Which of 12 crystals that contain hydrogen has a density of 4.484 g/cm³, within 0.100 g/cm³? We calculate the density one candidate at a time with PBEsol in VASP. We already have the mean atomic mass for all candidates, as listed below.

| candidate | structure | mean atomic mass (u) |
|---|---|---|
| AlBH6 | R-3 | 5.5 |
| MgBH5 | Immm | 5.7 |
| Li3H3N2 | R-3m | 6.5 |
| LaAlH6 | R-3m | 21.5 |
| MgH2 | I4_1/amd | 8.8 |
| TiH | P4_2/mmc | 24.4 |
| NaHgH3 | P2/c | 45.3 |
| LiHF2 | R-3m | 11.5 |
| Sr2H3I | P-3m1 | 50.9 |
| NaHF2 | C2/m | 15.5 |
| CsH | P2_13 | 67.0 |
| MgH2 | P-1 | 8.8 |

Earlier results for crystals that contain hydrogen show that those with a higher mean atomic mass mostly have a higher density, which helps choose where to look next. We start with MgH2 (I4_1/amd), which gives a density of 1.304 g/cm³. Below the target. Sr2H3I has a higher mean atomic mass, 50.9 u, and gives 4.450 g/cm³. That matches the target of 4.484 g/cm³, and the search ends after two runs.